I want to find, among 14 crystals of three elements, one with an elastic constant C44 of 54 GPa, within 4 GPa. I compute the candidates one after another with SevenNet-l3i5 in SevenNet 0.13.0. For each candidate the volume per atom is available from earlier calculations and is listed here.

| candidate | structure | volume per atom (Å³) |
|---|---|---|
| Co5CuRu | P-6m2 | 11.67 |
| AlBN2 | R3m | 8.38 |
| SrNbO3 | cubic perovskite | 13.69 |
| CuBiO2 | P4mm | 14.75 |
| AgAu2Sb | P-6m2 | 20.25 |
| CsHgF3 | cubic perovskite | 20.32 |
| SrRuSe3 | cubic perovskite | 25.58 |
| Cu2AuSn | P-6m2 | 18.16 |
| MnNi9Pt2 | P-3m1 | 11.75 |
| TiNb2N3 | P-3m1 | 10.59 |
| KYF4 | R-3m | 16.55 |
| SiGe3Sn2 | P3m1 | 26.95 |
| Cs3NbO8 | I-42m | 20.37 |
| Nb4Ni3P8 | P-4m2 | 13.81 |

For crystals of three elements, earlier results show the volume per atom and the elastic constant C44 mostly moving in opposite directions: a larger volume per atom, a lower elastic constant C44. I choose the candidates with this in mind.

For the first candidate, AgAu2Sb, the result is 8 GPa. Since the result falls short of the target, I choose SrNbO3, with a smaller volume per atom of 13.69 Å³. It yields 47 GPa. A straight line through the last two results puts the target at a volume per atom of about 12.51 Å³. Among the remaining candidates, MnNi9Pt2 comes nearest (11.75 Å³). It gives 56 GPa. The result is close enough to 54 GPa, so this crystal is my answer.